# WSeS (P-6m2): pressure required for a target minimum direct gap

At what pressure does the minimum direct gap of WSeS (P-6m2) come to 1.903 eV, within 0.010 eV? This is settled by calculations with GFN1-xTB in tblite 0.8.0. Runs could be performed at 0, 1.5, 3 and 4.5 GPa and at no other settings.

Starting at 0 GPa, the result is 1.790 eV. The first run, at the extreme end of the available settings, gives a value below the target, so only the settings on one side remain. The next is 3 GPa, which gives 1.994 eV.

A straight line through the last two runs reaches the target at about 1.7 GPa. The nearest available setting, 1.5 GPa, gives 1.909 eV. The search thus ends after three runs, the target of 1.903 eV being met within the tolerance.